The aim is a crystal among 15 crystals that contain potassium whose electronic permittivity is 2.82, within 0.06. The electronic permittivity is obtained with PBE in Quantum ESPRESSO for one candidate after another. The table lists the band gap of each candidate from earlier calculations.

```
candidate,structure,band gap (eV)
K2Te,antifluorite,2.16
RbKHfCl6,F-43m,4.19
KGaF4,I-4m2,5.20
K2PtCl4,P4/mmm,1.82
K2S,antifluorite,2.35
KCaF3,cubic perovskite,6.17
KNaLi2Se2,P4mm,2.15
RbKH2,P4/mmm,2.86
K2CaC2O6,R-3m,4.39
KNaTiF6,F-43m,4.79
KCl,rock salt,5.08
KSrCO3F,P-6m2,4.13
KI,rock salt,3.88
RbKHgO2,I4mm,2.16
KClO3,R3m,5.19
```

For crystals that contain potassium, earlier results link the band gap to the electronic permittivity: where the band gap is larger, the electronic permittivity is mostly lower. The choice of candidates follows this. The search starts with K2S, which gives 3.10. Since the value is above the target, RbKH2 is chosen for its larger band gap of 2.86 eV. Its result is 2.77. The crystal matches the target of 2.82. The search ends after two runs.